SevenNet-0 calculations in SevenNet 0.13.0 locate the biaxial strain in the (10-10) plane that gives Y2GaInO6 (P-6m2) an in-plane stress of -1.90 GPa, within 0.20 GPa. The setup permits calculations at -1, -0.5, +0.5 and +1 % and at no other settings.

We start at -0.5 % and obtain -1.00 GPa. The current result is too high, and more stretching needs more tensile stress. The search therefore tries -1 % next and obtains -2.00 GPa. This lies within the tolerance around the target of -1.90 GPa, so the search stops after two runs.